### Adjusting the pressure to set the lattice parameter a of SrGeO3 (cubic perovskite)

For SrGeO3 (cubic perovskite), we search for the pressure that brings the lattice parameter a to 3.780 Å within 0.006 Å. Each run is an MS2 calculation in VASP 6.6.1. Only the settings 0, 5, 10 and 15 GPa can be computed, and the search is restricted to these values.

A first run at 0 GPa yields 3.831 Å.

The result so far is too high, and pressure usually shortens the lattice parameters. On that basis the search continues with 10 GPa, which returns 3.770 Å.

With the target between the values at 0 GPa and 10 GPa, we choose 5 GPa next and obtain 3.798 Å.

No setting reaches the target of 3.780 Å within the tolerance. The neighbouring settings 5 GPa and 10 GPa give results on either side of it, but neither is close enough. The closest is 10 GPa, with 3.770 Å. A straight line between the two results reaches the target at about 8.2 GPa.